Out of 10 crystals that contain palladium, which one comes to a transverse speed of sound of 2.48 km/s, within 0.02 km/s? We check the candidates one after another with EAM in LAMMPS 22 Jul 2025. To guide the search, the mean atomic mass of each candidate is listed below:

```
candidate    structure  mean atomic mass (u)
Ni2Pd             C2/c                 74.60
Fe2Ni2Pd3Pt       Amm2                 92.93
Co2Ni3Pd          P3m1                 66.73
Co3NiPdPt         Pmm2                 89.50
Co2Ni2CuPd3       Pmm2                 77.26
FeNiPd2           P2/m                 81.84
Co3Pd             Cmmm                 70.80
Fe2Ni2PdPt3       Pmmm                115.09
AlPd7           I4/mmm                 96.49
CoNiPd2Pt2      P2_1/m                120.10
```

Earlier results for crystals that contain palladium offer a useful guide: those with a higher mean atomic mass mostly have a lower transverse speed of sound.

Fe2Ni2Pd3Pt goes first, and its transverse speed of sound comes out at 2.10 km/s. That falls short of the target, which points to a lower mean atomic mass. The choice is Co2Ni3Pd, with a mean atomic mass of 66.73 u, and it comes out at 2.61 km/s. The last two results, joined by a straight line, reach the target at a mean atomic mass of about 73.41 u. Among the remaining crystals, Ni2Pd is nearest with 74.60 u, giving 2.23 km/s. A straight line through the last two results puts the target at a mean atomic mass of about 69.42 u. Of the crystals left, Co3Pd comes closest, at 70.80 u, and it gives 2.47 km/s. With this result, the search is over: this is the crystal we wanted, found after four runs.